Calculations with PBE in CP2K were used to find the strain along [010] under uniaxial stress at which Cd4TeSe2S (Pm) has a band gap of 0.20 eV, within 0.01 eV. No setting other than -1.5, -0.75, 0, +0.75 and +1.5 % is accessible to the calculations.

At 0 %, the first calculation gave 0.24 eV. Since one run alone gives no direction and the value was too high, a second run followed at +0.75 %. It yielded 0.27 eV. Drawing a straight line through the last two results gives about −1.00 % for the target. The closest setting available, −0.75 %, gave 0.20 eV. This lies within the tolerance of the target value. No further runs are needed.